**The strain normal to the plane of MnAl2Co (P4/mmm) as a function of biaxial strain in the (110) plane**

The question here is which biaxial strain in the (110) plane gives MnAl2Co (P4/mmm) a strain normal to the plane of 1.608 %, within 0.300 %, and we settled it with MACE-MPA-0 calculations in MACE. The available runs are restricted to -2.4, -1.2, +1.2 and +2.4 %, and intermediate settings were not computed.

At +2.4 %, the starting point, the result is -2.211 %. It is known that a crystal that is stretched in a plane usually gets thinner across it. As the value so far is too low, the search turned to -1.2 %, where the result was 1.440 %. This lies within the tolerance around the target of 1.608 %, so the search ends after two runs.